## Search over share of As replaced by P for a target volume per atom of Al5GaAs6 (Pmm2)

The question was at which share of As replaced by P the volume per atom of Al5GaAs6 (Pmm2) reached 20.919 Å³, within 0.100 Å³. I answered it with calculations using PBE in VASP. I was limited to runs at 0, 16.7, 66.7, 83.3 and 100 %, so no intermediate settings were tried.

The first run, at 0 %, gave 23.583 Å³. The result from the first run, made at an end setting, was too high. Because no setting existed past that end, the search could only continue in one direction, and 16.7 % gave 23.100 Å³. The result had moved toward the target without reaching it, so I pushed on to 66.7 % and got 21.718 Å³. From a linear estimate based on the last two runs, the target lay at about 96 %. I used 100 %, the nearest setting available, and got 20.865 Å³. That matched the target of 20.919 Å³ within the tolerance, so I stopped.